This page records a search for the share of Ti replaced by Sc that brings the lattice parameter c of TiB2 (P6/mmm) to 3.391 Å (tolerance 0.010 Å), using PET-OMAD-S as implemented in UPET. The available settings are limited to 0, 33.3, 66.7 and 100 %.

The value obtained at 33.3 %, the starting point, is 3.282 Å. Being below the target, the first value does not by itself indicate how to proceed, so 0 % is tried next and gives 3.184 Å. A straight line through the last two runs reaches the target at about 70 %. The nearest available setting, 66.7 %, gives 3.386 Å. This agrees with the target of 3.391 Å within the tolerance, and the search ends after three runs.